# Finding a crystal with a chosen elastic constant C13 among crystals that contain aluminium

We look for a crystal with an elastic constant C13 of 66 GPa, give or take 2 GPa, among 12 crystals that contain aluminium. The calculations use PET-OMat-S+D3(BJ) in UPET 0.3.1 and are done for one candidate at a time. Before the search, we gather the mean nearest-neighbour distance of each candidate from earlier calculations into a table.

| candidate | structure | mean nearest-neighbour distance (Å) |
|---|---|---|
| Al4As3P | R3m | 2.4167 |
| Al5Ga3Te2Se3S3 | P3m1 | 2.4614 |
| Al7GaTe4Se4 | R3m | 2.5394 |
| AlGaIn2Se3S | P3m1 | 2.5347 |
| Al3Ga5S8 | P3m1 | 2.3323 |
| Al4TeSe2S | R3m | 2.4719 |
| Al2AsP | P3m1 | 2.3876 |
| Al3Ga4InN8 | R-3m | 2.0883 |
| AlGa4P5 | R3m | 2.3568 |
| AlGaPN | P3m1 | 2.0638 |
| SrAlGeH | P3m1 | 2.1200 |
| Al3In3As5P | P3m1 | 2.4888 |

Among crystals that contain aluminium, a larger mean nearest-neighbour distance mostly goes with a lower elastic constant C13, according to earlier results. This helps us choose the next candidate.

1. We start with AlGa4P5. The calculation gives 40 GPa.
2. This is too low, so we turn to a crystal with a smaller mean nearest-neighbour distance: SrAlGeH, with 2.1200 Å. It gives 24 GPa.
3. Here the guide fails, since SrAlGeH moved away from the target. The mean nearest-neighbour distance is only part of the story, so we keep searching. Since the value is too low, we look for a smaller mean nearest-neighbour distance. AlGaPN, at 2.0638 Å, gives 66 GPa.

This is the crystal we were looking for, so the search ends after three runs.